# Worked exercise: searching crystals that contain iron for a given density

Problem: among 10 crystals that contain iron, find one with a density within 0.3 g/cm³ of 5.1 g/cm³. Method: PBEsol, in VASP, calculating one candidate after another.

We already know the mean atomic mass of all candidates:

```
candidate  structure  mean atomic mass (u)
TiFe2           C2/m                 53.19
NbFe6Pb6      P6/mmm                128.55
CrFe2O4         Imma                 32.53
FeNi5           Pmmm                 58.22
Fe3Ru           Imm2                 67.15
FePCl         Pmn2_1                 40.76
Mn2FeO4       spinel                 32.82
TlFe2           Cmmm                105.36
BaTiFe2O6         R3                 39.29
GaFe2BiO6         R3                 48.64
```

We can be guided by a trend seen before in crystals that contain iron: those with a higher mean atomic mass mostly have a higher density. Starting with TlFe2, we find a density of 11.9 g/cm³. We are above the target, so we move to CrFe2O4, with a lower mean atomic mass of 32.53 u. Its result is 5.4 g/cm³. That matches the target of 5.1 g/cm³, and the search is complete.